The task is to find, among 10 crystals of two elements, a crystal whose elastic constant C11 is 288.4 GPa, within 10.0 GPa. Each candidate is calculated in turn with PBEsol as implemented in Quantum ESPRESSO 7.5.

Earlier calculations provide the volume per atom for every candidate. These values are collected below.

```
candidate           volume per atom (Å³)
Al3Mo (I4/mmm)                    14.819
TiNi3 (Cu3Au type)                11.270
TaNi2 (I4/mmm)                    12.758
BeO (rock salt)                    5.894
LiZn2 (P6/mmm)                    14.164
HgH2 (rutile)                     14.580
Li3As (Cu3Au type)                14.986
Nb7Mo (I4/mmm)                    17.193
SrCl2 (fluorite)                  27.450
In3Pd (Cu3Au type)                20.513
```

The choice of the next candidate follows a tendency seen in earlier results for crystals of two elements, where a larger volume per atom mostly goes with a lower elastic constant C11.

The first candidate is Li3As, with an elastic constant C11 of 51.5 GPa. The value falls short of the target, so we turn to a smaller volume per atom and calculate BeO (5.894 Å³), which yields 338.5 GPa. This is too high, so a crystal with a larger volume per atom comes next: TiNi3, whose volume per atom is 11.270 Å³. It gives 321.9 GPa. The value exceeds the target, so we turn to a larger volume per atom and calculate TaNi2 (12.758 Å³), which yields 294.2 GPa. This crystal is therefore the one that was sought, and the search ends after four runs.